Mean nearest-neighbour distance of TaNbGaCo3 (P-6m2) tuned by strain along [0001] under uniaxial stress

Calculations with PBE in VASP were used to find the strain along [0001] under uniaxial stress that brought the mean nearest-neighbour distance of TaNbGaCo3 (P-6m2) to 2.476 Å, within 0.001 Å. Only the settings -2.4, -1.6, -0.8 and 0 % were available for runs.

The first run, at -1.6 %, gave 2.482 Å. Result too high. Because stretching a crystal usually moves its atoms apart, the search moved to -2.4 %, which returned 2.476 Å. That met the target within the tolerance. The search was closed after two runs.